Setting the mean nearest-neighbour distance of ZrTi3Si3Ge (Pm) by varying the biaxial strain in the (001) plane

Calculations with PBEsol in VASP 6.6.1 are used to find the biaxial strain in the (001) plane at which the mean nearest-neighbour distance of ZrTi3Si3Ge (Pm) equals 2.5396 Å within 0.0040 Å. Only the settings -2.4, -1.2, 0, +1.2 and +2.4 % are available for calculation, and no values in between can be run.

The search begins at +2.4 %, with a result of 2.5555 Å. It is known that stretching a crystal usually moves its atoms apart. Because the current value is too high, the next run used +1.2 % and obtained 2.5379 Å. Since the result is within the tolerance, the search ends.